Matching a wanted density of states near the Fermi level within crystals of space group Pm that contain tin

Target: density of states near the Fermi level of 0.44 states/eV per atom ± 0.02 states/eV per atom among 10 crystals of space group Pm that contain tin. Candidates are calculated one by one with PBEsol in CP2K. Each candidate's volume per atom is already known from earlier calculations, as listed below.

```
candidate    volume per atom (Å³)
SiGe4Sn2Pb                  28.45
Si3Ge3SnC                   20.29
Ni4SiSn3                    15.84
Pt4SiSn3                    18.84
Ni3Ag3Sn2                   15.74
Ni2Pd2Si3Sn                 14.69
In3Ni3Sn2                   18.98
NiAg4PdSn2                  17.13
Ni3Cu3Sn2                   13.43
Ni3Au3Sn2                   15.89
```

The choice of candidates follows a trend seen earlier for crystals of space group Pm that contain tin. Those with a larger volume per atom mostly have a lower density of states near the Fermi level.

The search starts at Ni3Au3Sn2, which gives a density of states near the Fermi level of 0.57 states/eV per atom.

Above target. Next is In3Ni3Sn2, with a larger volume per atom of 18.98 Å³: 0.45 states/eV per atom.

This crystal meets the target within the tolerance. The search stops here.